The question was which of 11 crystals of space group Imma had a bulk modulus of 165 GPa, within 8 GPa. The bulk modulus was calculated with PBEsol in the unnamed code, one candidate at a time.

Previous calculations supplied the volume per atom of all candidates, which are set out in the following table.

```
candidate  volume per atom (Å³)
TiMoN                    11.779
LuCoRh                   15.277
LiInTe2                  26.181
ScZnAlO4                 10.592
WMoSi4                   13.316
PtSnS4                   21.922
Ca3SiSe                  29.891
AlCuW                    13.222
PtSnTe4                  30.334
TaAlCu                   14.152
Ca3GeS                   27.540
```

The selection was guided by earlier results for crystals of space group Imma, in which the bulk modulus was mostly lower where the volume per atom was larger.

For Ca3SiSe, the first candidate, the bulk modulus was 36 GPa.

Too low a value led to LuCoRh, whose volume per atom of 15.277 Å³ was smaller. The calculation gave 143 GPa.

A straight line through the two most recent results met the target at a volume per atom of about 12.272 Å³. Since TiMoN came nearest with 11.779 Å³, it was taken next and gave 233 GPa.

A linear estimate from the last two results placed the target near a volume per atom of 14.422 Å³. The closest remaining candidate was TaAlCu, with 14.152 Å³, which gave 184 GPa.

The search concluded after four runs without identifying the crystal. The interval from 14.152 Å³ to 15.277 Å³ was where its volume per atom should have fallen, as judged from the results and the rule that had directed the search. None of the untried candidates had a value in that range. The closest value recorded was 184 GPa, belonging to TaAlCu.